Strain along [11-20] under uniaxial stress and the effective hole mass of MgZn5O6 (P-3m1)

The aim of this series of runs is to find the strain along [11-20] under uniaxial stress at which the effective hole mass of MgZn5O6 (P-3m1) reaches 1.113 mₑ, within 0.008 mₑ. Each run is a PBE calculation in Quantum ESPRESSO 7.5. Because runs are possible only at -3, -2, -1 and 0 %, any setting outside this list lies beyond what the data set can address.

Starting at 0 %, the value obtained is 1.134 mₑ. The search began at one end of the settings, where the result turned out too high. Only one direction was left open after that, and the following run, at -1 %, gave 1.094 mₑ. Between the neighbouring settings -1 % and 0 % the result passes the target of 1.113 mₑ, but neither of them lands within the tolerance, and no setting satisfies the search. The nearest result belongs to -1 %, with 1.094 mₑ. Interpolating linearly between the two gives an estimate of about -0.5 %.